## Ni2WMo (Pmm2): matching a target volume per atom by adjusting the biaxial strain in the (100) plane

Using GPAW with PBEsol, we search for the biaxial strain in the (100) plane at which Ni2WMo (Pmm2) has a volume per atom of 12.686 Å³, to within 0.020 Å³. Runs can be done at -0.8, 0, +0.8 and +1.6 %, but not at any setting in between or beyond.

The first run, at +1.6 %, gives 13.080 Å³. Physics helps here: stretching a crystal usually gives it more volume. As the current value is too high, we move to +0.8 %. The result is 12.943 Å³.

A straight line through the last two runs reaches the target at about -0.70 %. The nearest available setting is -0.8 %, which gives 12.698 Å³. This result is close enough, so no further runs are needed.